## Screening films that contain hafnium for a target ionisation energy

The search covers 13 films that contain hafnium, looking for one with an ionisation energy of 7.7 eV, within 0.1 eV. Each candidate is calculated separately with PBEsol in CP2K 2026.2. These calculations start from structures that had already been relaxed with r2SCAN.

The table shows the band gap for every candidate, taken from earlier calculations.

| candidate | crystal structure | film | band gap (eV) |
|---|---|---|---|
| HfSiC2(11-20) | R3m | 8.3 Å | 0.736 |
| ZrHf3O8(100) | Cmmm | 10.3 Å | 2.714 |
| HfGeO4(010) | Cmmm | 13.3 Å | 1.416 |
| HfO2(100) | rutile | 12.0 Å | 4.070 |
| ZrHfO4(010) | Pc | 10.5 Å | 4.045 |
| Sr2HfSiO6(110) | Fm-3m | 8.2 Å | 1.276 |
| HfSi2C3(110) | Cmc2_1 | 5.0 Å | 0.971 |
| MgHfIn2O6(11-20) | P-3m1 | 5.2 Å | 1.735 |
| Sc2HfGeO7(010) | Cm | 13.2 Å | 3.862 |
| Hf2N2O(100) | C2/m | 17.7 Å | 1.949 |
| HfMoN2O2(001) | C2/m | 13.0 Å | 1.230 |
| HfTe2(001) | Fd-3m | 5.6 Å | 0.462 |
| MgHf2O5(001) | Cmcm | 10.4 Å | 3.681 |

Earlier results for films that contain hafnium show that those with a larger band gap mostly have a higher ionisation energy. This guides the choice of the next candidate.

The search starts with HfGeO4(010), whose ionisation energy turns out to be 7.3 eV.

That is too low, so the next candidate should have a larger band gap: MgHfIn2O6(11-20), at 1.735 eV. It gives 5.6 eV.

With MgHfIn2O6(11-20), the result drifts away from the target instead of toward it, so factors besides band gap play a part. The search moves on. Since the result is too low, the search turns to Sc2HfGeO7(010), whose band gap is larger at 3.862 eV. Its result is 6.6 eV.

The value falls short, which calls for a larger band gap. Next comes HfO2(100), with 4.070 eV, and it yields 7.7 eV.

This crystal meets the target, and the search stops here.